We search for the biaxial strain in the (0001) plane at which the band gap of Ge3Sn3N8 (P-6) equals 0.65 eV within 0.03 eV, using r2SCAN in VASP. The structures used here come from an earlier relaxation with PBE. Runs can only be done at 0, +1, +2 and +3 %. Nothing in between is available.

Starting at +1 %, the calculation returns 0.82 eV. The value is above the target. To find the direction, a second run is made at +3 %, giving 0.45 eV. A straight line through the last two runs reaches the target at about +1.9 %. The nearest available setting is +2 %, which gives 0.64 eV. This meets the tolerance, which ends the search after three runs.